Among 15 crystals of space group C2, we look for one whose density equals 6.758 g/cm³ within 0.300 g/cm³. VASP calculates the density at the r2SCAN level for one candidate at a time.

Each candidate's mean atomic mass is already known and appears below.

| candidate | mean atomic mass (u) |
|---|---|
| Zn2GePbAs4 | 88.8 |
| GaInCu2W4O16 | 54.3 |
| Zn6Te5Se | 92.4 |
| Pd3Pt5Mo4 | 139.9 |
| Lu2Y2SO5 | 64.0 |
| NaAl2Ag3B2S8 | 42.4 |
| Mg2CdHg3Te6 | 127.4 |
| Mg10TlCd | 46.7 |
| AlGa3In6P10 | 61.7 |
| Sn2TeS3 | 76.9 |
| Ga3InCd2S8 | 57.5 |
| Si3Ge3N8 | 29.6 |
| Zr2Hf3Ti2Si5 | 79.5 |
| NiPd5C2 | 76.9 |
| Zn2Cu2SiSn3P8 | 55.6 |

For crystals of space group C2, earlier results link a higher mean atomic mass to a higher density in most cases, and the search follows this trend.

We start with Zn2Cu2SiSn3P8, which gives 4.432 g/cm³. Below target. Next comes NiPd5C2, with a higher mean atomic mass (76.9 u), and the result is 10.082 g/cm³. A linear estimate places the target at about 64.4 u in mean atomic mass, so we run Lu2Y2SO5, whose mean atomic mass of 64.0 u is nearest. The result is 6.725 g/cm³. This crystal meets the target of 6.758 g/cm³, so the search ends after three runs.